The question is at which biaxial strain in the (0001) plane the density of Ga2In3As3P2 (R3m) reaches 5.026 g/cm³, within 0.006 g/cm³. This is answered by calculations with r2SCAN in the unnamed code. Runs can only be performed at the following settings: -0.5, 0, +0.5 and +1 %.

At 0 %, a value of 5.095 g/cm³ is obtained. The value so far is too high. Since stretching a crystal usually lowers its density, the next run uses +1 %, which gives 5.022 g/cm³. The target of 5.026 g/cm³ is thus met within tolerance, and the search stops here.